# Which biaxial strain in the (001) plane gives Sn2SeS (Amm2) the wanted density

This search looks for the biaxial strain in the (001) plane at which the density of Sn2SeS (Amm2) comes to 5.678 g/cm³, within 0.007 g/cm³, using rev-vdW-DF2 in VASP. Only the settings -1.5, -1, -0.5 and 0 % are available for runs.

A first run at −0.5 % returns 5.723 g/cm³. The current result is too high, and stretching a crystal usually lowers its density. The next run therefore uses 0 % and yields 5.675 g/cm³. The search ends at 0 % with 5.675 g/cm³, close enough to 5.678 g/cm³, after two runs. Interpolated between the runs, exactly 5.678 g/cm³ lies at roughly −0.031 %.